### Finding the biaxial strain in the (001) plane at which Zn2SiO4 (I-42d) reaches a target volume per atom

The volume per atom of Zn2SiO4 (I-42d) depends on the biaxial strain in the (001) plane. Using SevenNet-0 in SevenNet, we search for the setting that brings it to 11.568 Å³, within 0.010 Å³. Only the settings -3, -2, -1 and 0 % can be used in the calculations.

Starting at -1 %, the value comes out as 11.746 Å³. It is known that stretching a crystal usually gives it more volume. With the present value too high, the search therefore continues with -2 %, and the result is 11.660 Å³. According to a straight line through the last two points, the target lies at roughly -3.1 %. At -3 %, the nearest available setting, the value is 11.570 Å³. This agrees with the target of 11.568 Å³ within the tolerance, which concludes the search after three runs.